Finding the strain along [111] under uniaxial stress that gives SiGe5N8 (F-43m) a chosen minimum direct gap

We want to know at which strain along [111] under uniaxial stress the minimum direct gap of SiGe5N8 (F-43m) comes to 1.73 eV, allowing a deviation of 0.02 eV. Calculations with PBEsol in Quantum ESPRESSO 7.5 give the answer. You may choose only among 0, +1.5, +3 and +4.5 %, since no other settings can be run.

We start at 0 %. This gives 1.91 eV. The first run was made at an extreme setting, and the result was above the target. This leaves settings on one side only. We therefore try +3 % next and obtain 1.73 eV. Since this is close enough to 1.73 eV, the search is complete.